I wanted to know at which strain along [111] under uniaxial stress the volume per atom of Si4Ge3C (P-43m) would come to 18.42 Å³, within 0.01 Å³. This was worked out with PBE calculations in GPAW 26.7.0. The only settings at which runs could be carried out were -1.5, -1, -0.5 and 0 %.

At 0 %, the first calculation gave 18.60 Å³. At this point the value was too high. From physics, stretching a crystal usually gives it more volume. Following this, −0.5 % was run next and gave 18.54 Å³. From a straight line through the two most recent runs, the target lay at about −1.50 %. The next run was made at −1.5 %, the nearest available setting, and gave 18.42 Å³. This met the target: at −1.5 %, the value was 18.42 Å³, after three runs in total.